**Which biaxial strain in the (100) plane gives AlGa3In2Sb6 (Pmm2) the wanted density**

This search sought the biaxial strain in the (100) plane giving AlGa3In2Sb6 (Pmm2) a density of 5.404 g/cm³, within 0.020 g/cm³. All runs used PBEsol with VASP 6.6.1. Runs were possible only at -2.4, -1.2, 0, +1.2 and +2.4 %.

The first run, at +1.2 %, gave 5.316 g/cm³. It is known that stretching a crystal usually lowers its density. Because the current value was too low, 0 % was chosen next. It gave 5.396 g/cm³. This was within the tolerance, and the search for 5.404 g/cm³ ended after two runs.